# Setting strain along [001] under uniaxial stress to reach a chosen density in HfNbPb2O6 (P4/mmm)

For HfNbPb2O6 (P4/mmm), the question is which strain along [001] under uniaxial stress yields a density of 9.22 g/cm³, within 0.01 g/cm³. The answer is sought through MACE-MPA-0 calculations performed with MACE 0.3.16. The runs were restricted to -1, -0.5, 0, +0.5 and +1 %, and no other settings can be evaluated.

Starting at 0 %, the value obtained is 9.18 g/cm³. At this stage the result is too low. It is known that stretching a crystal usually lowers its density. The search therefore moves to -0.5 %, where the value is 9.20 g/cm³. A linear estimate from the last two results places the target near -1.00 %. At -1 %, the closest setting available, the value is 9.22 g/cm³. With this result inside the tolerance, the search stops.